# Searching crystals that contain titanium for a crystal with a target density of states near the Fermi level

This search looks through 9 crystals that contain titanium for a density of states near the Fermi level of 0.61 states/eV per atom, within 0.01 states/eV per atom. I ran PBEsol calculations in Quantum ESPRESSO 7.5 for one candidate after another. The table below gives the volume per atom of each candidate, taken from earlier calculations.

| candidate | volume per atom (Å³) |
|---|---|
| TiTaCN (P-6m2) | 10.5 |
| Ti3Pb (P6_3/mmc) | 18.0 |
| LaTiO3 (cubic perovskite) | 11.9 |
| ZrTi3N4 (Pm-3m) | 10.0 |
| TiAl2W (Cmmm) | 15.2 |
| TiAlN2 (R-3m) | 8.9 |
| TiAs (P6_3/mmc) | 16.8 |
| TiGa2Ag (P4/mmm) | 15.6 |
| Ti2C (R-3m) | 12.8 |

For crystals that contain titanium, earlier results show that a larger volume per atom mostly goes with a higher density of states near the Fermi level, and I choose the next candidate on that basis.

1. I began with TiAlN2, whose density of states near the Fermi level I calculated as 0.32 states/eV per atom.
2. The result is below the target. Next came Ti2C, with a larger volume per atom of 12.8 Å³, which gave 0.61 states/eV per atom.

That matches the target of 0.61 states/eV per atom within the tolerance, so this is the crystal I was after.